Which of 10 crystals of space group P-4m2 that contain oxygen has a density of 7.7 g/cm³, within 0.1 g/cm³? The density is calculated with PBE in VASP, one candidate at a time. Each candidate's mean atomic mass is known beforehand and is shown in the following table.

| candidate | mean atomic mass (u) |
|---|---|
| TaAlO4 | 45.3 |
| Mg3CdO4 | 31.2 |
| LuNbO4 | 55.3 |
| ZrHf2SiO8 | 50.4 |
| ScTaO4 | 48.3 |
| BiSbO4 | 65.8 |
| HfNbO4 | 55.9 |
| ZrHf2NbO8 | 55.8 |
| ZrHfTa2O8 | 63.3 |
| Zr2NbGeO8 | 39.7 |

Earlier results for crystals of space group P-4m2 that contain oxygen show that those with a higher mean atomic mass mostly have a higher density. This guides the choice of the next candidate. The first result is that of TaAlO4: 7.5 g/cm³. This is below the target, and ScTaO4 is chosen next for its higher mean atomic mass of 48.3 u. It yields 7.4 g/cm³. The result for ScTaO4 moved away from the target, against the rule of thumb, so the mean atomic mass is not all that counts. The search continues. With the value too low, a candidate with a higher mean atomic mass follows. ZrHf2SiO8, whose mean atomic mass is 50.4 u, gives 7.7 g/cm³. The search ends here, as this crystal is the one that was looked for.